**Locating a given elastic constant C11 among crystals that contain gallium**

The question addressed was which of 12 crystals that contain gallium would have an elastic constant C11 of 349 GPa with a tolerance of 10 GPa. Calculations with SevenNet-l3i5+D3(BJ) in SevenNet were performed on one candidate at a time.

For each candidate, the formation energy obtained in earlier calculations is listed in the table that follows.

```
candidate,formation energy (eV/atom)
Sc8AlGaN10 (R-3m),-1.8290
GaIn3Se4 (P3m1),-0.4848
ScAl2GaN4 (P4mm),-1.2038
Ga4TeSeS2 (P3m1),-0.5330
Al2GaInN4 (P-42m),-0.8729
GaInP2 (P3m1),-0.2557
GaAlN2 (P3m1),-1.0742
Ga2AsP (P-4m2),-0.3616
GaIn4BN6 (P3),-0.1363
RbGaH8N4 (P4/n),-0.4357
Ga3InTe4 (P3m1),-0.2914
Y2Al3GaIn2O12 (R3),-2.5998
```

The choice of candidates was guided by earlier results for crystals that contain gallium, in which the elastic constant C11 was mostly lower where the formation energy was higher.

Starting with GaInP2, the calculation gave 105 GPa.

As the value fell short of the target, the next candidate was ScAl2GaN4, whose formation energy was lower at −1.2038 eV/atom. The result was 440 GPa.

A straight line through the last two results put the target at a formation energy of about −0.9463 eV/atom. Of the candidates left, Al2GaInN4 came nearest, at −0.8729 eV/atom, and it gave 238 GPa.

By a linear estimate from the two latest results, the target corresponds to a formation energy of about −1.0547 eV/atom. The closest remaining candidate, GaAlN2 at −1.0742 eV/atom, yielded 344 GPa.

This result identified the crystal that had been sought, after four runs.